The search determines the share of Te replaced by Se at which the volume per atom of Ge2BiSb3Te8 (Cm) reaches 28.9 Å³ to within 0.3 Å³, using PBEsol calculations in the unnamed code. Values exist only at 0, 37.5, 50, 75 and 100 %, with no intermediate settings.

Initially, at 75 %, the value is 28.1 Å³. The value is too low, and one run does not show which way to go, so 37.5 % is tried next: 29.9 Å³.

A linear estimate places the target at about 58 %. The run at the nearest setting, 50 %, yields 29.1 Å³. As this lies within the tolerance, no further runs are needed. The search took three runs.